Selecting from crystals that contain gallium by effective hole mass

There are 11 crystals that contain gallium to choose from. We want an effective hole mass of 0.387 mₑ, with a tolerance of 0.020 mₑ. VASP computes one candidate at a time with r2SCAN+D3(BJ).

From earlier calculations we have the following minimum direct gaps.

```
candidate            minimum direct gap (eV)
Ga2SeS (P6_3mc)                        1.786
GaIn3S4 (Cm)                           1.285
AlGaB2N4 (Cm)                          4.517
Ga8Te2Se3S3 (Cm)                       1.301
GaB7P8 (Pmm2)                          0.779
AlGaBN3 (Cm)                           2.796
Ga8Se7S (Pm)                           1.459
Ga4Te3Se (P3m1)                        0.727
Al4GaSb2As3 (I-4m2)                    1.042
Ga7InTe3Se5 (P3m1)                     0.617
Ga6Te2Se3S (Cm)                        1.208
```

Earlier results for crystals that contain gallium show a pattern. Those with a larger minimum direct gap mostly have a larger effective hole mass. This guides the choice.

The search begins with AlGaBN3. It gives 0.852 mₑ. The value is too high. We choose Ga7InTe3Se5, whose minimum direct gap is smaller, at 0.617 eV. It returns 0.332 mₑ. The linear estimate from the last two results is a minimum direct gap of about 0.847 eV. The closest remaining candidate is GaB7P8, with 0.779 eV. Its result is 0.331 mₑ. GaB7P8 breaks the rule of thumb. Its result moved away from the target. The minimum direct gap does not settle the matter alone. We keep searching. A larger minimum direct gap is sought next because the value is too low, and Al4GaSb2As3, with a minimum direct gap of 1.042 eV, gives 0.232 mₑ. This result of Al4GaSb2As3 runs against the guide. So the minimum direct gap is not the only thing that counts. We go on with the search. To raise the value, Ga2SeS was calculated next, its minimum direct gap being 1.786 eV and thus larger. The result was 0.403 mₑ. The result meets 0.387 mₑ. So this crystal is the answer.